# Searching oxygen vacancies for a given defect formation energy

Question: which of 11 oxygen vacancies has a defect formation energy of 3.734 eV, within 0.100 eV? The defect formation energy is calculated with r2SCAN+D3(BJ)-ATM in the unnamed plane-wave code, one candidate at a time. We start from known values. Earlier calculations give the following maximum shift of a host atom for the candidates:

| candidate | crystal structure | defect | max. shift of a host atom (Å) |
|---|---|---|---|
| Al3GaO6 | Cm | O vacancy (site 2 of 6), cell of 39 atoms | 0.1 |
| InHO2 | Pmn2_1 | O vacancy (site 2 of 2), cell of 31 atoms | 0.1 |
| Sc2AlInO6 | R3 | O vacancy (site 1 of 2), cell of 39 atoms | 0.3 |
| ScAlIn2O6 | P-6m2 | O vacancy (next to 3 Al), cell of 39 atoms | 0.0 |
| SnSiO4 | C222_1 | O vacancy (site 2 of 2), cell of 23 atoms | 0.4 |
| LiRuBi2O6 | P2_1/c | O vacancy (4-fold site), cell of 39 atoms | 0.3 |
| Ca2VO3 | C2/m | O vacancy (next to 3 Ca and 3 V), cell of 47 atoms | 0.1 |
| Ba2ZrTiO6 | P4mm | O vacancy (next to 2 Zr), cell of 39 atoms | 0.1 |
| Mg2ZnCdO4 | Pmm2 | O vacancy (site 2 of 4), cell of 31 atoms | 0.4 |
| ThHf2O6 | P-31m | O vacancy, cell of 26 atoms | 0.1 |
| Sc2GaInO6 | Cm | O vacancy (next to 2 Ga), cell of 29 atoms | 0.4 |

Earlier data on oxygen vacancies help here. Those with a larger maximum shift of a host atom tend to have a lower defect formation energy. So the maximum shift of a host atom points to the next candidate.

The O vacancy in Al3GaO6 is calculated first. It gives 6.870 eV. Since the result is too high, the next candidate has a larger maximum shift of a host atom. This is the O vacancy in SnSiO4, with 0.4 Å. Its result: 3.743 eV. The O vacancy in SnSiO4 reaches the target with 3.743 eV.